Calculations with PW91 in GPAW 26.7.0, one candidate at a time, are to find which of 13 crystals that contain manganese has a maximum atomic spin moment of 2.49 μB within 0.10 μB.

Earlier calculations give the mean nearest-neighbour distance of each candidate, as listed in the table below.

```
candidate           mean nearest-neighbour distance (Å)
MnNi3 (Cu3Au type)                                2.520
NbMnRu2 (Heusler)                                 2.681
MnNi2Ge (Heusler)                                 2.515
MnInCu2 (Heusler)                                 2.686
MnInNi2 (Heusler)                                 2.620
Mg2MnIn (Heusler)                                 2.958
MnFeNi2 (P-6m2)                                   2.476
MnRh2Sn (Heusler)                                 2.729
Mn2AlW (Heusler)                                  2.554
MnGa (P4/mmm)                                     2.651
MnPd (CsCl type)                                  2.691
NbMn2Al (Heusler)                                 2.597
MnZn (CsCl type)                                  2.586
```

Since earlier results for crystals that contain manganese mostly pair a larger mean nearest-neighbour distance with a larger maximum atomic spin moment, the search is steered accordingly. The calculation for MnNi2Ge, taken first, yields 3.32 μB. Since the result lies above the target, the next candidate should have a smaller mean nearest-neighbour distance. The choice is MnFeNi2 (2.476 Å), giving 2.42 μB. The crystal sought is thus found, its value meeting the target of 2.49 μB within the tolerance.